Controlling the mean nearest-neighbour distance of GaN (wurtzite) with the strain along [1-100] under uniaxial stress

The question here is at which strain along [1-100] under uniaxial stress the mean nearest-neighbour distance of GaN (wurtzite) comes to 1.9310 Å, to within 0.0010 Å. Calculations with PBEsol in Quantum ESPRESSO 7.5 are used to find it. Calculations can be run only at the settings -2.4, -1.2, 0, +1.2 and +2.4 %.

We start with 0 % and obtain 1.9461 Å. The result is too high. Physics helps with the next choice here: stretching a crystal usually moves its atoms apart. Following this, we move to -1.2 %, which gives 1.9384 Å. A linear estimate from the last two runs points to about -2.4 %. The nearest setting we can use is -2.4 %, and it gives 1.9313 Å. With this, the target of 1.9310 Å is met within the tolerance, and we stop.